At which biaxial strain in the (10-10) plane does the volume per atom of Zr (hcp) come to 23.65 Å³, within 0.04 Å³? This question is answered here with PBE calculations in VASP 6.6.1. Only the settings 0, +1, +2 and +3 % were available for the runs.

A first run was made at +3 % and gave 24.16 Å³. It is known that stretching a crystal usually gives it more volume. As the current value was too high, this pointed towards +1 %, and that run returned 23.67 Å³. As this falls within the allowed deviation from 23.65 Å³, the search stopped here, having taken two runs in total.